Matching a target maximum zone-centre phonon frequency without LO shift among crystals of space group R3m that contain phosphorus

The aim is to find, among 13 crystals of space group R3m that contain phosphorus, one with a maximum zone-centre phonon frequency without LO shift of 454.7 cm⁻¹, to within 20.0 cm⁻¹. Candidates are calculated one after another with PET-MAD-S 1.6, using UPET 0.3.1.

For each candidate, the bulk modulus is already available from earlier work. The table lists them.

| candidate | bulk modulus (GPa) |
|---|---|
| Al2PN | 122 |
| In7Sb2As4P | 52 |
| Al3Ga4As4P3 | 71 |
| InBPN | 136 |
| Li4CuAgP2 | 64 |
| B5P2N3 | 239 |
| In4Sb2PN | 55 |
| Al4In4Sb3AsP4 | 59 |
| In4Sb2AsP | 50 |
| LuCuPF | 106 |
| Ga5As4P | 66 |
| Zn2Pb2As3P | 54 |
| Al5Sb3P2 | 60 |

Earlier results for crystals of space group R3m that contain phosphorus show that those with a higher bulk modulus mostly have a higher maximum zone-centre phonon frequency without LO shift. This guides the choice of the next candidate. The search begins with In7Sb2As4P, whose maximum zone-centre phonon frequency without LO shift is 308.8 cm⁻¹. Below the target. Next is Al3Ga4As4P3, with a bulk modulus of 71 GPa, which is higher. The calculation gives 442.7 cm⁻¹. So this crystal meets the target 454.7 cm⁻¹, and no further candidates need to be checked.